It is to be determined which of 10 crystals that contain tungsten reaches an effective electron mass of 0.34 mₑ, with a tolerance of 0.06 mₑ. The calculations are run one candidate at a time in Quantum ESPRESSO 7.5, with PBEsol. From earlier calculations, the following values of minimum direct gap are available for the candidates:

```
candidate,minimum direct gap (eV)
ZrAg2WO6 (R-3),1.47
WSe3 (P4/ncc),0.46
ZnWPb2O6 (Fm-3m),2.75
LiLaW2O8 (I-4),4.11
Ba2WPbO6 (I4/m),1.97
MgHgW2O8 (P2),2.51
MgZnW2O8 (P2),3.15
Li2W2O7 (P-1),3.61
In6WO12 (R-3),2.15
Ba2CaWO6 (Fm-3m),2.86
```

Previous calculations on crystals that contain tungsten mostly show a larger effective electron mass for those with a larger minimum direct gap. The search was guided accordingly.

First, LiLaW2O8 is tried, giving 1.90 mₑ. The result is above the target. MgHgW2O8, whose minimum direct gap is smaller (2.51 eV), is calculated next, and 1.66 mₑ is obtained. Too high a value is found, so the search moves to a smaller minimum direct gap. For ZrAg2WO6, with 1.47 eV, 0.48 mₑ is obtained. Since the value is too high, a smaller minimum direct gap is looked for. WSe3 (0.46 eV) is chosen and gives 0.32 mₑ. This crystal matches the target of 0.34 mₑ within the tolerance and is taken as the result of the search.